We looked for a transverse speed of sound of 3.22 km/s, within 0.08 km/s, among 15 crystals of space group P3m1 that contain phosphorus. One candidate at a time was calculated with PET-OMat-S in UPET 0.3.1.

For each candidate, the mean nearest-neighbour distance has been calculated previously. The values are collected below.

```
candidate	mean nearest-neighbour distance (Å)
Al2AsP	2.41
AlGaBP3	2.18
Al3P2N	2.14
Al2In4Sb3P3	2.60
In3P2N	2.38
Al2InAsP2	2.45
B3SbAsP	2.06
Al4As3P	2.44
AlTlAsP	2.52
Al5InP6	2.40
Ga3P2N	2.18
Al5GaAs3P3	2.41
AlIn5As3P3	2.57
CdSnP2	2.54
GaIn5As3P3	2.58
```

Earlier results for crystals of space group P3m1 that contain phosphorus show that those with a larger mean nearest-neighbour distance mostly have a lower transverse speed of sound. This trend guides the choice of candidates.

Al5InP6 was calculated first and gave a transverse speed of sound of 3.93 km/s.

Since the value was above the target, we chose a crystal with a larger mean nearest-neighbour distance. The choice was CdSnP2, at 2.54 Å, which gave 2.18 km/s.

A linear estimate based on the last two results points to a mean nearest-neighbour distance of about 2.46 Å. The next candidate was therefore Al2InAsP2, at 2.45 Å, which gave 3.23 km/s.

It is therefore the crystal that was looked for. The search required three runs.